I searched for the biaxial strain in the (001) plane at which the in-plane stress of LaInCu2O4 (C2/m) is -1.7 GPa, give or take 0.3 GPa, using SevenNet-0 in SevenNet 0.13.0. Only -2, -1, +1 and +2 % are available as settings for these runs.

The run at +2 % came first, with 2.5 GPa. With the current value too high, and given that more stretching needs more tensile stress, the sensible next step was -1 %. It produced -1.2 GPa.

The step was in the right direction but too short, so the next run was at -2 %, giving -2.6 GPa. Neither of the adjacent settings -2 % and -1 % gets within the tolerance, although -1.7 GPa lies between what they give. The best of them is -1 %, with -1.2 GPa. By linear interpolation the target would be reached at about -1.4 %, which is not one of the available settings.